The goal is a band gap of 0.748 eV, within 0.100 eV, among 13 crystals that contain calcium. The candidates are calculated one by one with optB88-vdW in CP2K. The mean atomic mass is already known for every candidate and is listed below.

```
candidate	structure	mean atomic mass (u)
SrCaN	P2/c	47.24
CaIn2	P6_3/mmc	89.91
SrCa2As2	P-3m1	63.52
Ca3LaSi8	P-4m2	40.32
SrCaTi2O6	I-42m	31.94
Ca6BiSbN2	Fm-3m	59.92
CaGe2	I4/mmm	61.78
Ca3Tl2Cd	P-3m1	106.90
Ca2ZnN2	I4/mmm	34.71
CaGeCl4	P4/nmm	42.42
CaF2	fluorite	26.02
CaCd2As2	P-3m1	82.95
SrCaN	P2/m	47.24
```

Earlier results for crystals that contain calcium show that those with a higher mean atomic mass mostly have a smaller band gap, and this guides which candidate to try next.

A first calculation for CaGe2 gives a band gap of 0.000 eV. Because the result is too low, we choose SrCaN (P2/c) next, whose mean atomic mass of 47.24 u is lower. Its value is 0.000 eV. Below target. The next choice is Ca3LaSi8, with a lower mean atomic mass of 40.32 u. Its result is 0.000 eV. Below target. A candidate with a lower mean atomic mass is taken: Ca2ZnN2, mean atomic mass = 34.71 u, giving 0.707 eV. With this result the search is complete, as this crystal is the one we set out to find.